Here we look for a crystal with a Young's modulus of 108 GPa, within 3 GPa, among 10 crystals that contain calcium. One candidate at a time is calculated with PBE using SIESTA 5.4.2. Earlier calculations give the volume per atom of each candidate, listed in the table below.

```
candidate,structure,volume per atom (Å³)
BaCa3,Fm-3m,44.6
CaCu5,P6/mmm,15.3
CaMn2AsP,P3m1,19.7
CaAuAs,P6_3/mmc,23.2
Ca4Li2ZnCd,R-3m,27.5
CaCuO2,P4/mmm,12.2
Ca2AsH,P4/mmm,22.4
SrCa3,Cu3Au type,43.1
SrCa,CsCl type,45.9
Ca4Li2CdHg,R-3m,27.4
```

Earlier results for crystals that contain calcium show that those with a larger volume per atom mostly have a lower Young's modulus. We can use this to guide the choice. First on the list is CaMn2AsP, which gives a Young's modulus of 90 GPa. This is too low, so a crystal with a smaller volume per atom is taken next: CaCu5, with 15.3 Å³. It gives 108 GPa. Here we have found the crystal we wanted, after two runs.